The shear modulus of crystals of three elements and the search for a target value

We searched 8 crystals of three elements for one with a shear modulus of 167.37 GPa, within 2.00 GPa. Each candidate was calculated in turn with PET-OMAD-S in UPET.

The table below lists the volume per atom of each candidate from earlier calculations.

\begin{tabular}{lr}
\hline
candidate & volume per atom (Å³) \\
\hline
LiBS2 (I-42d) & 14.48 \\
PtRhPb4 (I422) & 22.40 \\
KZnP (P6\_3/mmc) & 23.73 \\
Hf5C2N3 (R-3m) & 11.73 \\
Ca3PbSe4 (Pm-3m) & 26.22 \\
Ge2SnN4 (P2\_1/m) & 13.74 \\
Zr2TiNb3 (P-6m2) & 18.72 \\
CaZn2Ga2 (P4/nmm) & 18.35 \\
\hline
\end{tabular}

We guided the choice by a trend seen in earlier results for crystals of three elements. Those with a larger volume per atom mostly show a lower shear modulus.

The first candidate is LiBS2. Its shear modulus is 40.84 GPa. To raise the result, we chose Hf5C2N3, whose volume per atom is smaller (11.73 Å³). This gives 166.58 GPa. This crystal meets the target of 167.37 GPa, and the search ends.